The question here is at which share of P replaced by As the median optical transition energy of MgP4 (P2_1/c) reaches 4.53 eV, within 0.05 eV. I answer it with calculations using HSE06 in VASP 6.6.1. For reference, the settings that can be run are 0, 12.5, 50, 75 and 100 %. Values in between cannot be computed directly.

The run at 0 % comes out at 5.62 eV. The starting point was the extreme setting, and the value it produced was too high. Because no setting lies further out, the remaining candidates are all on one side. Running 12.5 % gives 5.48 eV. From the last two runs, a linear estimate gives 97 %. The closest setting available is 100 %, and it gives 4.55 eV. With this result inside the tolerance, the search is complete after three runs.